At which share of S replaced by Se would the density of PbS (rock salt) come to 8.195 g/cm³, within 0.030 g/cm³? We answered this with PBEsol runs in VASP. Only the settings 0, 25, 50, 75 and 100 % were accessible to the calculations.

At 50 %, the first result was 8.031 g/cm³. The value was below the target, and the direction was not yet known, so we tried 0 % next. This gave 7.707 g/cm³. A straight line through the last two runs reached the target at about 75 %. The nearest available setting was 75 %, which gave 8.188 g/cm³. It was within the tolerance, so the search stopped there.